At which biaxial strain in the (100) plane does HfTi3N4 (C2/m) have a density of 7.569 g/cm³? A deviation of up to 0.020 g/cm³ is accepted. The search uses PBE calculations run in CP2K. Calculations can be performed at -2.4, -1.2, 0, +1.2 and +2.4 % and at no other setting.

At 0 %, the first run gives 7.734 g/cm³. Status: the value is too high. Known relation: stretching a crystal usually lowers its density. Next setting: +1.2 %. Result: 7.613 g/cm³. The last change helped but fell short. The next setting, +2.4 %, lies further in the same direction. It gives 7.496 g/cm³. Between +1.2 % and +2.4 % there is no further setting. Their results enclose the target of 7.569 g/cm³. Each result is outside the tolerance. The nearest is +1.2 %. It gives 7.613 g/cm³. The target would be reached at about +1.7 % on a straight line.